## Screening crystals of space group P1 for a target minimum direct gap

Goal: find which of 9 crystals of space group P1 has a minimum direct gap of 6.782 eV, within 0.200 eV. The minimum direct gap is calculated for one candidate at a time with GLLB-SC in GPAW. The crystal structures had been relaxed with r2SCAN before these calculations.

The table gives the mean atomic mass of each candidate, known in advance.

| candidate | mean atomic mass (u) |
|---|---|
| Si11GeN16 | 22 |
| SiO2 | 20 |
| ZnCu2SnSeS3 | 61 |
| CdHg5Te6 | 157 |
| Si5Ge7P16 | 41 |
| GeO2 | 35 |
| MgTiS3 | 34 |
| CdHg5S6 | 109 |
| ScInSiGeO7 | 34 |

Guide for the choice: in earlier results for crystals of space group P1, mean atomic mass and minimum direct gap mostly move in opposite directions, a higher mean atomic mass with a smaller minimum direct gap. Starting with ScInSiGeO7: 6.160 eV. Since the value is too low, Si11GeN16 is tried next for its lower mean atomic mass of 22 u. It gives 6.914 eV. This is the crystal sought, and the search ends.